Calculations with mBJ, performed in VASP, are used to determine the biaxial strain in the (0001) plane at which the minimum direct gap of MgGeN2 (P3m1) equals 1.27 eV to within 0.01 eV. Prior to these calculations, all structures were relaxed with PBE. Calculations are available only at the following settings: -1, -0.5, 0, +0.5 and +1 %.

A first calculation is made at +0.5 % and returns 1.12 eV. As the result falls short of the target and its dependence on the setting is not yet known, a second point is taken at −0.5 %, which gives 1.23 eV.

The last two results, joined by a straight line, point to about −0.86 %. Calculation at the nearest available setting, −1 %, returns 1.29 eV. Although 1.27 eV lies between the results for −1 % and −0.5 %, which are adjacent among the available settings, neither result falls within the tolerance. Of the two, −1 % comes closest, with 1.29 eV. Interpolating linearly gives an estimate of about −0.83 %.